**Search for a target substitution energy among chlorine-doped crystals**

The aim was to find which of 15 chlorine-doped crystals has a substitution energy of 3.271 eV, within 0.200 eV. Candidates were calculated one after another using r2SCAN+D3(BJ) in the unnamed plane-wave code. Earlier calculations provide the distance to the site's neighbours for every candidate. These values are given in the following table.

```
candidate    crystal structure                      defect  mean distance to neighbours (Å)
Ba2ScTaO6               P4/mmm  Cl-doped, cell of 40 atoms                           2.4246
Zr2Hf3Se7S3               P3m1  Cl-doped, cell of 45 atoms                           2.7184
HfTaTeSe3                   Pm  Cl-doped, cell of 24 atoms                           2.6345
Pt2Sn3S10                 C2/m  Cl-doped, cell of 45 atoms                           2.7379
Ba2ZrTiO6                Fm-3m  Cl-doped, cell of 40 atoms                           2.3480
SnSeS                     P3m1  Cl-doped, cell of 36 atoms                           2.7736
NbS2                  P6_3/mmc  Cl-doped, cell of 24 atoms                           2.5843
W2Se3S                    P3m1  Cl-doped, cell of 24 atoms                           2.5347
TaSe2                    P-6m2  Cl-doped, cell of 36 atoms                           2.5569
TiS                    WC type  Cl-doped, cell of 54 atoms                           2.5032
K3Ta2NbO9               P4/mmm  Cl-doped, cell of 60 atoms                           2.4042
Bi2Se3                    R-3m  Cl-doped, cell of 35 atoms                           3.1584
Al2O3                     R-3c  Cl-doped, cell of 40 atoms                           2.2167
Bi4Se3                    R-3m  Cl-doped, cell of 28 atoms                           2.9396
PtTeS                    P-3m1  Cl-doped, cell of 24 atoms                           2.6369
```

Earlier results for chlorine-doped crystals show that those with a larger distance to the site's neighbours mostly have a lower substitution energy. This trend guides the choice of candidates. The first candidate was Cl-doped PtTeS, with a substitution energy of -0.302 eV. With the result below the target, we turned to Cl-doped Ba2ZrTiO6, whose distance to the site's neighbours of 2.3480 Å is smaller. It yielded 4.023 eV. From the last two results, a linear estimate puts the target at a distance to the site's neighbours of roughly 2.3982 Å. Among those left, Cl-doped K3Ta2NbO9 is nearest with 2.4042 Å. It yielded 3.255 eV. It is therefore the crystal that was looked for. The search required three runs.